This search looks for a crystal with a minimum direct gap of 2.66 eV, within 0.08 eV, among 11 films with (100) faces. Each candidate in turn gets a PBEsol calculation in the unnamed code. For each candidate, earlier calculations supply the mean nearest-neighbour distance, shown in the table that follows.

| candidate | crystal structure | film | mean nearest-neighbour distance (Å) |
|---|---|---|---|
| AlIn2Sb2As(100) | Imm2 | 4.4 Å | 2.560 |
| GaInSb2(100) | Pmn2_1 | 8.9 Å | 2.686 |
| Cd3SeS2(100) | Imm2 | 8.4 Å | 2.490 |
| ThGeO4(100) | I4_1/amd | 10.9 Å | 1.854 |
| BaSrCa2Sb2O(100) | I4mm | 4.8 Å | 2.688 |
| InAg2BS4(100) | I-4 | 13.9 Å | 2.121 |
| ThSO(100) | P4/nmm | 7.9 Å | 2.462 |
| V2O5(100) | Pmmn | 7.1 Å | 1.665 |
| KLaTiO4(100) | P4/nmm | 5.7 Å | 2.083 |
| MgCdHg3S5(100) | Imm2 | 8.3 Å | 2.456 |
| SiGeO4(100) | Pmn2_1 | 5.6 Å | 1.716 |

Among films with (100) faces, a larger mean nearest-neighbour distance mostly goes with a smaller minimum direct gap, according to earlier results. The search uses this to choose among the candidates.

The first candidate is AlIn2Sb2As(100), with a minimum direct gap of 1.27 eV. To bring the result up toward the target, we choose a smaller mean nearest-neighbour distance: KLaTiO4(100) with 2.083 Å, giving 2.61 eV. This crystal is the one the search looks for, so the search ends here.